For W3Si5Ge (Fmm2), I need the pressure that brings the volume per atom to 13.32 Å³, within 0.03 Å³. The runs use PBEsol in the unnamed plane-wave code. I can only run the calculation at 0, 2.5, 5, 7.5 and 10 GPa.

First run, at 0 GPa: 13.62 Å³. Current result: too high. Because pressure lowers the volume per atom, the next setting is 2.5 GPa. It gives 13.47 Å³. The last two points, joined by a straight line, put the target near 5.0 GPa. Closest available: 5 GPa. It gives 13.33 Å³. That meets the target of 13.32 Å³, and I end the search.